At which strain along [110] under uniaxial stress does the transverse strain of GaP (zinc blende) come to 0.230 %, within 0.050 %? LDA calculations in SIESTA 5.4.2 were used to find out. The available runs covered -2, -1, +1 and +2 %, and nothing in between or beyond.

The starting point was −2 %. The result was 0.452 %. Because a crystal that is stretched in one direction usually shrinks across it, and because the value so far was too high, the search continued with −1 %. This run gave 0.226 %. This was within the tolerance, and the search ended after two runs. Interpolation between the runs placed the exact value of 0.230 % at about −1.02 %.